# Search over strain along [110] under uniaxial stress for a target band gap in K2TaSbO6 (P4/mmm)

At which strain along [110] under uniaxial stress does the band gap of K2TaSbO6 (P4/mmm) come to 0.405 eV, within 0.010 eV? We answer this with PBEsol runs in VASP 6.6.1. We can run the calculations only at 0, +1, +2 and +3 %.

At 0 % the calculation returns 0.616 eV. The value from the first run, at an end of the range, is too high. The search therefore continues on the remaining side with +2 %, and the result is 0.485 eV.

A straight line through the last two runs reaches the target at about +3.2 %. The nearest available setting is +3 %, and it gives 0.407 eV. That is within the tolerance. The search takes three runs in total.